Which of 9 crystals of three elements has a Young's modulus of 119.66 GPa, within 2.00 GPa? To find out, we calculate the Young's modulus of one candidate after another with PBEsol+D3(BJ) in VASP 6.6.1.

Previous calculations have established the formation energy of each candidate. These values are collected here.

| candidate | structure | formation energy (eV/atom) |
|---|---|---|
| ZnBeS2 | P-4m2 | -0.9903 |
| In4SbAs3 | P-43m | -0.0749 |
| InCuSe2 | P-4m2 | -0.3337 |
| Al4AsP3 | P-43m | -0.4696 |
| Al4SbAs3 | P-43m | -0.2511 |
| CuInS2 | P-4m2 | -0.5541 |
| Al4As3P | Amm2 | -0.3941 |
| Ga4SbAs3 | P-43m | -0.1937 |
| Al4As3P | P-43m | -0.3962 |

Since earlier results for crystals of three elements show that a higher formation energy mostly goes with a lower Young's modulus, the formation energy serves as a guide in this search.

1. A first calculation, for InCuSe2, yields 58.82 GPa.
2. The result lies below the target. We therefore move to a lower formation energy and calculate ZnBeS2 (-0.9903 eV/atom), which yields 120.60 GPa.

It matches the target of 119.66 GPa within the tolerance, and the search stops after two runs.